The question is which of 8 crystals of space group Ama2 that contain tellurium has a lattice parameter a within 0.01 Å of 8.76 Å. r2SCAN calculations in GPAW 26.7.0 are done for one candidate at a time.

The following table gives the known mean atomic mass of every candidate.

| candidate | mean atomic mass (u) |
|---|---|
| CdCu2SiTe4 | 97.25 |
| CdCu2GeTe4 | 102.82 |
| Al2CuAgTe4 | 91.97 |
| In2CdTe4 | 121.78 |
| Cu2HgSnTe4 | 119.60 |
| ZnCu2GeTe4 | 96.94 |
| CdCu2SnTe4 | 108.58 |
| CdCu2SnTeSe3 | 90.34 |

The choice was guided by earlier results for crystals of space group Ama2 that contain tellurium, in which a higher mean atomic mass mostly comes with a larger lattice parameter a.

1. The first calculation is for Al2CuAgTe4 and gives 8.72 Å.
2. Too low a value calls for a higher mean atomic mass. The next candidate, ZnCu2GeTe4 with 96.94 u, gives 8.51 Å.
3. Contrary to the rule of thumb, ZnCu2GeTe4 gives a value further from the target, so mean atomic mass is not the only factor. Since the value is too low, the next candidate should have a higher mean atomic mass. CdCu2SnTe4 (108.58 u) is chosen and gives 8.77 Å.

The search ends here, as this crystal fits the target. In total, three runs were made.